# The volume per atom of Mg5ZnO6 (C2/m) as a function of share of Mg replaced by Cd

We want to find the share of Mg replaced by Cd at which Mg5ZnO6 (C2/m) has a volume per atom of 10.980 Å³, to within 0.200 Å³. The calculations use MACE-MPA-0 in MACE 0.3.16. Calculations can be done at 0, 40, 60, 80 and 100 % and at no other settings.

The first run, at 80 %, gives 12.382 Å³. This lies above the target. To see which way the value moves, we run at 100 % as well and get 13.032 Å³. The last two runs, joined by a straight line, point to roughly 37 %. We take 40 %, the nearest option, which gives 11.088 Å³. That is within the tolerance, so the search ends here after three runs.